Finding the biaxial strain in the (001) plane at which Al2SnO5 (P-1) reaches a set band gap

Sought is the biaxial strain in the (001) plane that brings the band gap of Al2SnO5 (P-1) to 2.310 eV, to within 0.010 eV, as calculated with PBE in CP2K. Results can be obtained for -1.6, -0.8, 0, +0.8 and +1.6 %, and for no other settings.

At 0 %, the first run gives 2.378 eV.

Since the value is too high and a single run gives no direction, a second run follows at +0.8 %, with 2.331 eV.

The last step went the right way but not far enough, so the next run is at +1.6 %, further on. It gives 2.282 eV.

Neither +0.8 % nor +1.6 % gives a result within the tolerance, although the target of 2.310 eV lies between them and no setting exists in between. The nearer one is +0.8 %, which gives 2.331 eV. Interpolating linearly, the target would be reached at about +1.14 %.